Tuning the mean nearest-neighbour distance of MgAl2N2 (R-3m) by thickness of a film with (11-20) faces

This section finds the thickness of a film with (11-20) faces at which the mean nearest-neighbour distance of MgAl2N2 (R-3m) comes to 1.9109 Å, within 0.0020 Å, using calculations with PET-OMat-S in UPET 0.3.1. Calculations are available only at 4.5, 6.1, 7.6 and 9.1 Å.

The search begins at 9.1 Å, which gives 1.9399 Å. The search began at the end of the range of settings, where the result came out too high. This leaves settings on one side only. With 7.6 Å the calculation gives 1.9309 Å. Going further in the same direction, the next run is at 6.1 Å, which gives 1.9107 Å. That is close enough to the target of 1.9109 Å, and the search stops here.